At which pressure does the mean nearest-neighbour distance of YSc2Al3O9 (Cmmm) reach 1.930 Å, within 0.001 Å? Calculations with PBE in GPAW 26.7.0 answer this. Each candidate setting must come from this list: 0, 2, 4 and 6 GPa.

Starting at 2 GPa, we get 1.926 Å.

So far the result is too low, and physics points the way: pressure usually brings the atoms closer together. The search therefore tries 0 GPa and obtains 1.930 Å. That is within the tolerance, so the search stops here.